Calculations with PBE in CP2K 2026.2 were used to find the biaxial strain in the (001) plane at which the in-plane stress of PbSe (rock salt) came to -1.198 GPa, to within 0.200 GPa. Runs were available for -1.6, -0.8, +0.8 and +1.6 %, and only for these.

The run at +0.8 % came first and yielded 0.959 GPa. The result up to this point was too high, and more stretching needs more tensile stress. The search accordingly moved to -1.6 %, where the value was -2.258 GPa. Taking a straight line through the previous two runs, the target lay at about -0.81 %. -0.8 % was the nearest setting available and gave -1.068 GPa. With this the target of -1.198 GPa was met within the tolerance, and the search stopped.

The runs described above are listed below in the order in which they were carried out.

```
strain (%)	in-plane stress (GPa)
0.8	0.959
-1.6	-2.258
-0.8	-1.068
```